The aim is to find the biaxial strain in the (001) plane at which Si3Ge3N8 (Imm2) attains a volume per atom of 9.13 Å³, to within 0.02 Å³. Calculations with LDA in GPAW 26.7.0 provide the answer. We restrict the runs to -1.5, 0, +1.5 and +3 %, and no intermediate settings are computed.

The first run, at 0 %, gives 8.98 Å³. The value so far is too low. Since stretching a crystal usually gives it more volume, the search moves to +3 %, which gives 9.30 Å³. The two most recent runs define a straight line that meets the target at about +1.4 %. The run at +1.5 %, the nearest available setting, gives 9.14 Å³. This is within the tolerance of the target value, so the search ends.